## Selection among films that contain nitrogen by band gap

Among 16 films that contain nitrogen, one with a band gap of 3.31 eV to within 0.10 eV is sought. Candidates are calculated one after another, using PBEsol in GPAW. The candidates and their mean nearest-neighbour distance, known from earlier calculations, are as follows.

| candidate | crystal structure | film | mean nearest-neighbour distance (Å) |
|---|---|---|---|
| Ca3AsN(001) | Pnma | 6.6 Å | 2.41 |
| ScInN2(100) | C2/m | 4.8 Å | 2.11 |
| LuCuIN(11-20) | P3m1 | 7.4 Å | 2.12 |
| SiN2(001) | Pa-3 | 11.1 Å | 1.59 |
| Sr4Ca6N5(11-20) | – | 9 Å, Sr at the surface | 2.31 |
| Al3AsPN(11-20) | P3m1 | 7.3 Å | 2.11 |
| HgSnN2(11-20) | P3m1 | 5.3 Å | 2.04 |
| YAlN2(11-20) | R-3m | 9.6 Å | 2.00 |
| AlN(001) | rock salt | 8.1 Å | 2.02 |
| SrZn2N2(110) | P2/m | 7.6 Å | 2.04 |
| ZnCdNCl(11-20) | R3m | 6.9 Å | 2.07 |
| Nb2CN(11-20) | P3m1 | 9.8 Å | 2.00 |
| Zr2TiN3(001) | Immm | 14.1 Å | 2.15 |
| Si2CN4(100) | Aea2 | 11.0 Å | 1.49 |
| BaCSNCl(010) | P2_1/m | 6.9 Å | 1.96 |
| ZrTi2CN2(110) | I4mm | 4.4 Å | 2.08 |

Within films that contain nitrogen, earlier results associate a larger mean nearest-neighbour distance mostly with a smaller band gap, which guides the choice.

For the first candidate, ZnCdNCl(11-20), the band gap comes out as 1.14 eV.

Since the value falls short of the target, the search moves to a smaller mean nearest-neighbour distance and takes SiN2(001) (1.59 Å). Its result is 3.27 eV.

The value is within the tolerance of the target, so this is the crystal that was looked for, and two runs were needed.